# Screening crystals of space group P-3m1 for a specified mean nearest-neighbour distance

Calculations with PBEsol in VASP were used to find, among 13 crystals of space group P-3m1, one whose mean nearest-neighbour distance is 2.52 Å, within 0.04 Å. One candidate was calculated at a time.

The candidates are listed below together with their mean atomic mass, known from before.

| candidate | mean atomic mass (u) |
|---|---|
| SrCd2As2 | 92.5 |
| Y2CN2O2 | 35.7 |
| BaMg2F6 | 33.3 |
| MgAl2C2 | 20.5 |
| ZrSiO4 | 30.6 |
| PdPtS2 | 91.4 |
| Sr3Hf2PbO9 | 64.7 |
| Hf2TiN3 | 74.5 |
| Ti2MoCN2 | 38.6 |
| MnCo2 | 57.6 |
| Li2Ag4O3 | 54.8 |
| ZrWMo2N4 | 65.4 |
| Cs2RbCl3 | 76.3 |

In the search, use was made of earlier results for crystals of space group P-3m1, which show that a larger mean nearest-neighbour distance is mostly found together with a higher mean atomic mass. The first calculation was done for MgAl2C2 and gave a mean nearest-neighbour distance of 2.10 Å. Too low a result was obtained, and the next candidate, Ti2MoCN2, was picked for its higher mean atomic mass of 38.6 u. Its result is 2.11 Å. Too low, so the search moved to a higher mean atomic mass, choosing MnCo2 at 57.6 u. It gave 2.40 Å. The last two results, joined by a straight line, reach the target at a mean atomic mass of about 65.5 u. The candidate nearest to this, ZrWMo2N4 (65.4 u), gave 2.17 Å. The rule of thumb did not hold for ZrWMo2N4: its result lies further from the target. So more than the mean atomic mass counts, and further candidates were calculated. To bring the result up, PdPtS2 was taken next, as its mean atomic mass of 91.4 u is higher. It gave 2.49 Å. This lies within the tolerance, and the search was stopped after five runs, with this crystal as the result.